The question addressed here is what biaxial strain in the (110) plane gives ZnCdTe2 (P-4m2) a maximum zone-centre phonon frequency without LO shift of 233.50 cm⁻¹, within 0.70 cm⁻¹. It is answered by a sequence of bond-order calculations in LAMMPS. Calculations are available only at the following settings: -2.4, -1.2, 0, +1.2 and +2.4 %.

The search begins at 0 %, where the result is 236.46 cm⁻¹. This is above the target. Since a single run does not show which direction to take, a second run is made at -2.4 %. It gives 244.06 cm⁻¹. A straight line through the last two runs reaches the target at about +0.9 %. The nearest available setting is +1.2 %, which gives 233.29 cm⁻¹. The result is within the tolerance, so no further run is needed. In total, three runs were made.